Screening films with (10-10) faces that contain oxygen for a target minimum direct gap

Using VASP with r2SCAN, we calculate the minimum direct gap of 9 films with (10-10) faces that contain oxygen, one at a time, until one reaches 1.68 eV within 0.10 eV.

We start from the mean nearest-neighbour distance of the candidates, as found in earlier calculations.

```
candidate         crystal structure    film  mean nearest-neighbour distance (Å)
ScAl2GaO6(10-10)              P-3m1  10.9 Å                                 1.87
MgZnO2(10-10)                  R-3m   5.2 Å                                 1.92
AlInO3(10-10)              P6_3/mmc  11.4 Å                                 1.91
HfSiO4(10-10)                P6_3mc   5.1 Å                                 1.69
LiGaPb2O6(10-10)              P-31m  14.0 Å                                 1.97
ZnO(10-10)                 wurtzite   5.7 Å                                 1.88
YAuO2(10-10)               P6_3/mmc   6.1 Å                                 2.05
HfGeO4(10-10)                P6_3mc   5.2 Å                                 1.77
SiO2(10-10)                     R32   4.6 Å                                 1.60
```

For films with (10-10) faces that contain oxygen, earlier results suggest that the minimum direct gap is mostly smaller where the mean nearest-neighbour distance is larger, and the search follows this trend. Our first calculation, for ScAl2GaO6(10-10), yields 3.02 eV. The result is above the target. Next is LiGaPb2O6(10-10), with a larger mean nearest-neighbour distance of 1.97 Å, giving 0.56 eV. A straight line through the last two results puts the target at a mean nearest-neighbour distance of about 1.92 Å. The closest remaining candidate is MgZnO2(10-10) (1.92 Å), which gives 0.99 eV. Fitting a straight line to the last two results gives a mean nearest-neighbour distance near 1.84 Å. Running ZnO(10-10), at 1.88 Å, yields 1.66 eV. The search ends here, since this crystal is the one that matches 1.68 eV.